## Mean nearest-neighbour distance of MgS (rock salt) against thickness of a film with (001) faces, aiming for a target value

Aim: find the thickness of a film with (001) faces at which MgS (rock salt) has a mean nearest-neighbour distance of 2.5454 Å, within 0.0020 Å. The runs use PBEsol in VASP. Only 5.2, 7.8, 10.4 and 12.9 Å are on offer as run settings.

At 12.9 Å the calculation returns 2.5510 Å. As the opening run used the end-most setting and the result was too high, the search can only go one way from here. 10.4 Å gave 2.5467 Å. That is within the tolerance of the target, so the search stops here after two runs.